### Selecting one of the crystals that contain bromine by its effective hole mass

This section searches 12 crystals that contain bromine for an effective hole mass of 2.55 mₑ, with a tolerance of 0.07 mₑ. The effective hole mass is calculated for each candidate in turn, with LDA in GPAW. The calculations start from structures that had already been relaxed with r2SCAN+D3(BJ).

Earlier calculations give the band gap of each candidate, as listed below.

```
candidate	structure	band gap (eV)
SiBr4	P2_1/c	3.810
BrF3	Cmc2_1	2.043
BeBr2	Ibam	4.940
SbSBr	Pnma	1.563
CuH12C4Br2N20	P4nc	0.368
SrCaBr4	P4/nmm	2.806
Be2Br3Cl	Cm	5.119
WAsBr	P6_3mc	0.599
SrSnBr4	P4/nmm	2.330
InBr3	C2/m	2.224
TeBr	C2/m	0.469
BiTeBr	Pnma	1.115
```

Earlier results for crystals that contain bromine show that those with a larger band gap mostly have a larger effective hole mass. This guides the choice of the next candidate. Starting with SrCaBr4, the effective hole mass comes out at 1.33 mₑ. The result is below the target. The next candidate, Be2Br3Cl, has a larger band gap of 5.119 eV and gives 3.29 mₑ. A linear estimate places the target at a band gap of about 4.246 eV. The nearest candidate still available is SiBr4, with 3.810 eV, and its result is 2.47 mₑ. Since the value is too low, the search turns to a larger band gap, choosing BeBr2 (4.940 eV). It gives 2.59 mₑ. This crystal is the one that was looked for, so the search ends after four runs.